### Crystals of space group P4/mmm that contain oxygen screened for bulk modulus

The question is which of 15 crystals of space group P4/mmm that contain oxygen has a bulk modulus of 112.41 GPa, within 3.00 GPa. I calculated the bulk modulus for one candidate at a time, with MACE-MPA-0 in MACE.

Earlier calculations give the volume per atom of each candidate. Here they are:

```
candidate	volume per atom (Å³)
TiPbSeO2	16.7
Sr2Hf3PbO9	14.3
SrCaRu2O6	12.4
La2ScAlO6	12.3
Cs2NbSbO6	14.6
Ba2TaSbO6	15.6
Ba3ZnP2O	31.1
CaTiAl2O6	9.8
Ba4Zr2HfSnO12	15.1
VCuSO2	14.0
CeTiSO2	14.8
TiAlBi2O6	11.8
LiSn2BiO6	13.4
BaHf2PbO6	14.6
AlCoBi2O6	11.1
```

Among crystals of space group P4/mmm that contain oxygen, a larger volume per atom mostly goes with a lower bulk modulus. That is what earlier results show. It guided my choice here.

The search began with TiPbSeO2. That gives 98.98 GPa.

The value is too low. Next came Ba4Zr2HfSnO12, with a smaller volume per atom of 15.1 Å³. That gives 147.21 GPa.

A straight line through the last two points suggests a volume per atom of about 16.3 Å³. So I took Ba2TaSbO6, at 15.6 Å³, the closest remaining match. That gives 110.82 GPa.

So this is the crystal that meets 112.41 GPa.